At which biaxial strain in the (001) plane does YInN2 (P4/nmm) have a density of 6.762 g/cm³, within 0.009 g/cm³? The calculations below, done with PBE in the unnamed code, answer this. The setup allows runs at -0.75, 0, +0.75 and +1.5 % and at no other settings.

Starting at 0 % gives 6.891 g/cm³. The value so far is too high. Since stretching a crystal usually lowers its density, the next run was +1.5 %, which gave 6.765 g/cm³. +1.5 % gives 6.765 g/cm³, which meets the target. The search took two runs.